Which of the crystals that contain magnesium has the wanted band gap

The target is a band gap of 3.85 eV, within 0.10 eV. The candidates are 11 crystals that contain magnesium. They are calculated one after the other with PBEsol in VASP 6.6.1. Earlier calculations give the formation energy for each candidate. The values are listed below.

| candidate | structure | formation energy (eV/atom) |
|---|---|---|
| BaSrMg4 | P6_3mc | −0.10 |
| Mg2GaAgSe2S2 | Pmn2_1 | −0.89 |
| Y2MgS4 | spinel | −1.92 |
| Mg2ZrO4 | Imma | −3.06 |
| Sr2MgS3 | P-3m1 | −1.90 |
| Mg2Cd3O5 | R3m | −1.65 |
| Mg4SiSnO8 | P3m1 | −2.51 |
| Mg3CdO4 | P-43m | −2.25 |
| MgZnPbSe3 | P3m1 | −0.67 |
| MgAl4 | P-1 | 0.01 |
| Mg2Zn2CdO5 | Imm2 | −1.86 |

For crystals that contain magnesium, formation energy and band gap mostly move in opposite directions in earlier results. A higher formation energy thus points to a smaller band gap. This rule is limited to crystals that contain magnesium.

BaSrMg4 is calculated first and gives 0.00 eV. Too low. Next comes Mg2ZrO4, whose formation energy is lower at −3.06 eV/atom. Its result is 3.87 eV. The result matches the target within the tolerance. The search ends with this crystal after two runs.